### In search of the right strain along [001] under uniaxial stress: the volume per atom of Ag3Au (Cmmm)

At which strain along [001] under uniaxial stress does the volume per atom of Ag3Au (Cmmm) reach 16.98 Å³, within 0.01 Å³? Calculations with EAM in LAMMPS are used to answer this question. Calculations are available only at the following settings: -1.5, 0, +1.5 and +3 %.

Starting at −1.5 % gives a value of 16.77 Å³. It is well established that stretching a crystal usually gives it more volume. As the current result was too low, the setting +1.5 % was the sensible next choice, and it returned 16.91 Å³.

A straight line through the previous two results meets the target at approximately +3.0 %. Running at the nearest available setting, +3 %, gives 16.98 Å³. The value is acceptably close to 16.98 Å³, and no further runs are required.

The runs described above are gathered here in a single table, arranged in the order of their execution.

```
strain (%)  volume per atom (Å³)
−1.5                       16.77
1.5                        16.91
3                          16.98
```